Which biaxial strain in the (0001) plane brings the in-plane stress of WSnS4 (P-6m2) to −6.21 GPa, within 0.60 GPa? Calculations with PBE+D3(BJ) in VASP 6.6.1 can answer this. No settings other than -2.4, -1.2, +1.2 and +2.4 % can be used for the runs.

At +1.2 %, the calculation gives 2.84 GPa.
At this point the result is too high. It is known that more stretching needs more tensile stress, so the search moves to −2.4 %. This gives −6.54 GPa.
That is close enough to the target of −6.21 GPa, and the search concludes after two runs.
An interpolation between the runs places −6.21 GPa itself near −2.27 %.